The aim is the share of Br replaced by Cl at which CuBr (zinc blende) has a mean nearest-neighbour distance of 2.2915 Å, to within 0.0060 Å. Calculations use PBEsol in VASP 6.6.1. Only the settings 0, 25, 50, 75 and 100 % are available for calculation, and no values in between can be run.

The first run, at 0 %, gives 2.4201 Å. The opening run, at the extreme setting, gave a value above the target. That leaves settings on a single side, and 25 % came next, with a result of 2.3416 Å. A straight line through the last two runs reaches the target at about 41 %. The nearest available setting, 50 %, gives 2.3255 Å. That moved toward the target without reaching it, so the search goes on to 75 %, which gives 2.3089 Å. The last step went the right way but not far enough, so 100 % comes next. It gives 2.2931 Å. This is within the tolerance. The search is complete after five runs.